Target: a density of 8.44 g/cm³ for Zr3GaMo3Sn (R3), within 0.03 g/cm³. I vary the pressure and calculate with SevenNet-l3i5, using SevenNet. I have no settings other than 0, 3, 6, 9 and 12 GPa to work with.

First run, at 12 GPa: 9.02 g/cm³.

Current result: too high. Because pressure raises the density, the next setting is 6 GPa. It gives 8.74 g/cm³.

A straight line through the last two runs reaches the target at about -0.4 GPa. The nearest setting available is 0 GPa, which gives 8.43 g/cm³.

This is close enough to 8.44 g/cm³. The search ends after three runs.